### Biaxial strain in the (0001) plane needed for a given strain normal to the plane in GaInSbAs (P3m1)

At what biaxial strain in the (0001) plane does the strain normal to the plane of GaInSbAs (P3m1) come to 0.3 %, within a tolerance of 0.1 %? Calculations with PBE in VASP are used to find out. Calculations for this entry are available only at -1, -0.5, +0.5 and +1 %.

Starting at +1 %, the calculation gives -0.5 %. Given that a crystal that is stretched in a plane usually gets thinner across it, a result that is too low calls for a move toward +0.5 %. The run there gives -0.2 %.

A straight line through the last two runs reaches the target at about -0.33 %. The nearest available setting is -0.5 %, which gives 0.2 %. The value is close enough to the target of 0.3 %, which ends the search after three runs.